This section describes a search among 9 crystals that contain silicon for a minimum direct gap of 4.3 eV, with a tolerance of 0.2 eV. Calculations are performed with PBEsol in ABINIT 10.8.3, one candidate at a time.

Below, each candidate is listed with its mean nearest-neighbour distance from earlier calculations.

```
candidate	structure	mean nearest-neighbour distance (Å)
ZrSiO4	P2_12_12	1.8123
RuSi	P2_13	2.3819
In2Si2O7	C2/m	1.7203
SiGe3O8	C2/m	1.8244
Ti3SiC4	P-43m	1.9565
SiGeO4	Pnc2	1.7828
SiSn3O8	P2	1.9002
Hf3Si3N8	P-6	1.8253
HfSiO4	F-43m	1.6727
```

Earlier results for crystals that contain silicon show that those with a larger mean nearest-neighbour distance mostly have a smaller minimum direct gap. This is used to guide the choice of candidates.

The search starts with SiGe3O8, which gives 2.3 eV.

The last result falls short of the target. A candidate with a smaller mean nearest-neighbour distance is therefore calculated: HfSiO4 (1.6727 Å), which yields 5.0 eV.

Drawing a straight line through the last two points, the target should sit near a mean nearest-neighbour distance of 1.7120 Å. In2Si2O7 is nearest among those left, with 1.7203 Å, and comes out at 2.9 eV.

The search was concluded without a match after three runs. Based on the results obtained and the rule used to guide the search, the sought crystal is expected to have a mean nearest-neighbour distance between 1.6727 Å and 1.7203 Å, but none of the untried candidates falls within this range. The closest result was obtained for HfSiO4, with 5.0 eV.